### Finding the biaxial strain in the (010) plane at which SiGe3O8 (C2) reaches a chosen in-plane stress

For SiGe3O8 (C2), the question is what biaxial strain in the (010) plane gives an in-plane stress of −0.365 GPa, within 0.070 GPa. Runs at different settings were calculated in VASP with PBE. Only a fixed set of settings is available for the runs, namely -1.6, -0.8, +0.8 and +1.6 %.

The value at +1.6 %, the first setting tried, is 0.732 GPa. At this stage the value is too high. Since more stretching needs more tensile stress, the search moved to −0.8 %, and the calculation there gave −0.367 GPa. This is within the tolerance of the target, so the search ends here. If the runs are interpolated, the setting for exactly −0.365 GPa comes out as about −0.796 %.